Among 11 crystals of two elements, we want one with a minimum direct gap of 2.11 eV, give or take 0.10 eV. The calculations use EV93 in VASP and treat one candidate per run. The relaxation of the structures was carried out with r2SCAN, before the calculations reported here.

Each candidate's mean atomic mass is known in advance. The values are:

| candidate | mean atomic mass (u) |
|---|---|
| Ga2O3 (R-3c) | 37 |
| CdS (zinc blende) | 72 |
| SiGe (zinc blende) | 50 |
| CeO2 (fluorite) | 57 |
| SiGe (P-3m1) | 50 |
| Ga2O3 (R3m) | 37 |
| BaO (rock salt) | 77 |
| SiGe (P-6m2) | 50 |
| Ga2O3 (C2/m) | 37 |
| ZnS (R3m) | 49 |
| SiC (R3m) | 20 |

To choose the next candidate, the workflow relies on earlier results for crystals of two elements: in these, a higher mean atomic mass mostly comes with a smaller minimum direct gap.

1. The first candidate is Ga2O3 (R3m), and its minimum direct gap comes out as 2.50 eV.
2. The result is above the target. We move to a crystal with a higher mean atomic mass, ZnS at 49 u, and obtain 2.92 eV.
3. The result for ZnS does not follow the rule of thumb and moves away from the target. We keep in mind that the mean atomic mass is not the only factor and go on. Since the value is too high, we pick CeO2, whose mean atomic mass is higher at 57 u. The calculation gives 2.02 eV.

This crystal therefore meets the target of 2.11 eV, and the search is complete after three runs.